We search for the strain along [1-100] under uniaxial stress that brings the minimum direct gap of SnS2 (R-3m) to 1.983 eV within 0.005 eV, using r2SCAN+rVV10 in VASP. A relaxation with r2SCAN+D3(BJ) precedes these calculations and fixes the structures. Runs are available at 0, +1.5, +3 and +4.5 % and at no other setting.

At +1.5 %, the first calculation yields 1.959 eV. This is too low, and one run does not show which way to go, so we try 0 % next. It gives 1.984 eV. This falls inside the tolerance, and no further run is needed.